### Finding the biaxial strain in the (001) plane that gives MgIr2O4 (spinel) the band gap we want

For MgIr2O4 (spinel), we look for the biaxial strain in the (001) plane that brings the band gap to 0.978 eV, within 0.010 eV. Each run uses PBEsol in VASP 6.6.1. The settings we can actually compute are 0, +1, +2 and +3 %, and that is the full list.

At 0 %, our first calculation gives 1.025 eV. Starting at an end of the range, we get a value that is too high. That leaves one direction to search in. +1 % comes next and gives 0.979 eV. That is within the tolerance, so we stop here after two runs.